**Screening crystals that contain aluminium for one particular volume per atom**

Which of 10 crystals that contain aluminium has a volume per atom of 22.40 Å³, within 0.50 Å³? The volume per atom is calculated with r2SCAN+rVV10 in the unnamed plane-wave code, one candidate at a time. Each candidate comes with a known mean atomic mass:

```
candidate    structure  mean atomic mass (u)
AlAs       zinc blende                 50.95
ScAlH6          P4/mmm                  9.75
TiAl         CsCl type                 37.42
Ti3Al            Fm-3m                 42.65
AlNi         CsCl type                 42.84
ScAlH6           Fm-3m                  9.75
Al2O3             C2/c                 20.39
Al2TlAs3          Cmmm                 80.52
Al2GaN3           Imm2                 27.62
AlP        zinc blende                 28.98
```

In earlier results for crystals that contain aluminium, those with a higher mean atomic mass mostly had a larger volume per atom. This rule shapes which candidate comes next. The first candidate is TiAl. Its volume per atom comes out at 15.86 Å³. The result is too low. The next pick is AlAs, with a higher mean atomic mass of 50.95 u. It returns 22.70 Å³. That result is close enough to the target of 22.40 Å³. The search ends with this crystal.